Among 16 crystals with the rock-salt structure, the one with a volume per atom of 15.810 Å³, within 0.800 Å³, is sought. The volume per atom is calculated for one candidate at a time with PET-OMAD-S in UPET.

The mean atomic mass of each candidate is already known and is listed in the following table.

```
candidate  mean atomic mass (u)
AgBr                      93.89
AlSb                      74.37
SiGe                      50.36
TaGe                     126.79
SrS                       59.84
ZrAs                      83.07
YN                        51.46
NaH                       12.00
NiO                       37.35
AlP                       28.98
LaSe                     108.94
PbTe                     167.40
TiP                       39.42
SnTe                     123.16
NiS                       45.38
BiTe                     168.29
```

The choice of the next candidate was guided by earlier results for crystals with the rock-salt structure, according to which the volume per atom mostly rises with the mean atomic mass. The search is started with ZrAs, which gives 19.726 Å³. A crystal with a lower mean atomic mass is required because the result lies above the target. SrS, with a mean atomic mass of 59.84 u, is calculated next and gives 26.592 Å³. The result for SrS departs from the target despite the rule of thumb. Since the mean atomic mass is evidently not all that matters, the search is continued with the remaining candidates. As the value exceeds the target, a candidate with a lower mean atomic mass is chosen, namely AlP (28.98 u), which yields 15.881 Å³. This crystal is thus the one sought, and no further candidates were calculated. In total, three runs were made.